On the biaxial strain in the (0001) plane required for a given density of TiPtSe4 (P-3m1)

Which biaxial strain in the (0001) plane brings the density of TiPtSe4 (P-3m1) to 7.25 g/cm³, within 0.01 g/cm³? Calculations with rev-vdW-DF2 in VASP 6.6.1 can answer this. The available settings are limited to -2, -1, 0, +1 and +2 %, so the answer has to be taken from among these.

At 0 %, the calculation gives 7.19 g/cm³.

Because stretching a crystal usually lowers its density, and the current value is too low, the appropriate next step is −2 %. The run there gives 7.30 g/cm³.

Drawing a straight line through the two most recent points puts the target near −1.1 %, so the next run is at −1 %, the closest setting available, and it yields 7.25 g/cm³.

With the result inside the tolerance, the search stops at this point.

The full set of runs, in the order in which they were carried out, is given below.

\begin{tabular}{lr}
\hline
strain (\%) & density (g/cm³) \\
\hline
0 & 7.19 \\
-2 & 7.30 \\
-1 & 7.25 \\
\hline
\end{tabular}